Goal: a minimum direct gap of 4.173 eV for BeTe (zinc blende), within 0.030 eV, by choice of pressure. The runs are done with PBEsol in GPAW. Only the settings 0, 2, 4 and 6 GPa are available for runs.

The search begins at 0 GPa, with a result of 3.727 eV. The first result, taken at an end of the range, was too low. This leaves only one direction open. Running with 4 GPa gives 4.190 eV. The result lies within the tolerance, and the target of 4.173 eV is met after two runs.